This section searches for the biaxial strain in the (001) plane that gives VB (Cmcm) a Fermi velocity of 3.813 ×10⁵ m/s, with a tolerance of 0.007 ×10⁵ m/s. All runs use WC, as implemented in SIESTA 5.4.2. Before these calculations, all structures had been relaxed with PBE. The available settings are limited to -0.75, 0, +0.75 and +1.5 %.

A first calculation at -0.75 % gives 3.949 ×10⁵ m/s. With the extreme setting already giving too high a value, only settings in one direction are left to test. Next is +0.75 %, with a result of 3.859 ×10⁵ m/s.

From a linear estimate through the last two points, the target lies at about +1.52 %. The run at the nearest available setting, +1.5 %, gives 3.809 ×10⁵ m/s. The result lies within the tolerance, so the search stops here.